# Shear modulus of ZnO (zinc blende) as a function of share of Zn replaced by Mg

To locate the share of Zn replaced by Mg that brings the shear modulus of ZnO (zinc blende) to 30.05 GPa (tolerance 0.40 GPa), we carried out a series of rigid-ion Morse calculations with LAMMPS. Calculations are available only at the following settings: 0, 25, 50, 75 and 100 %.

The first setting, 25 %, gives a value of 35.85 GPa. The result is too high. Because one run does not reveal the trend, a further calculation at 0 % was carried out, giving 37.98 GPa. A straight line through the last two runs reaches the target at about 93 %. The nearest available setting, 100 %, gives 29.96 GPa. This agrees with the target of 30.05 GPa within the tolerance, and the search ends after three runs.